Which of 12 crystals of space group Fd-3m has a Debye temperature of 471.55 K, within 20.00 K? This was determined by calculating the Debye temperature of one candidate at a time in UPET 0.3.1 with PET-OMat-S. For each candidate, volume per atom is already known from earlier calculations and is listed here:

```
candidate,volume per atom (Å³)
FeRu,12.906
Al2Si2O7,8.520
CoCu,11.299
NaBiSe2,27.508
LiSbTe2,28.799
CsOs2S6,25.299
Co,11.401
Ge3N4,10.238
Pd,16.180
Co3O4,9.626
CsAlO2,17.268
Mn2Re2O7,12.096
```

Since earlier results for crystals of space group Fd-3m show that a lower Debye temperature is mostly found together with a larger volume per atom, the candidates were chosen accordingly.

The search begins with CsAlO2. Its Debye temperature comes out as 404.69 K. Too low a value is obtained, so the search moves to a smaller volume per atom. Pd, at 16.180 Å³, gives 303.89 K. With Pd, the value moved away from the target, which the rule of thumb did not predict. Volume per atom therefore does not account for everything, and more candidates are tried. To bring the result up, Co3O4 was tried, having a smaller volume per atom of 9.626 Å³. It gives 562.42 K. A straight line through the last two results puts the target at a volume per atom of about 11.930 Å³. Of the remaining candidates, Mn2Re2O7 comes nearest (12.096 Å³), and it gives 461.47 K. This crystal is thus the one that was sought, found after four runs.